The mean nearest-neighbour distance of ZnCdSe2 (P3m1) depends on the strain along [1-100] under uniaxial stress. The setting at which it reaches 2.493 Å, within 0.001 Å, is located here by calculations with PBEsol in VASP 6.6.1. Calculations can be performed only at the following settings: -3, -2, -1 and 0 %.

The search begins at -2 %, where the value obtained is 2.486 Å. At this stage the result is too low. It is known that stretching a crystal usually moves its atoms apart, and the search therefore moves to -1 %, where the value is 2.489 Å. On a linear estimate from the preceding two runs, the target should be met near +0.3 %. The next run is at 0 %, the nearest setting available, and gives 2.493 Å. This value lies within the tolerance, so no further runs are needed.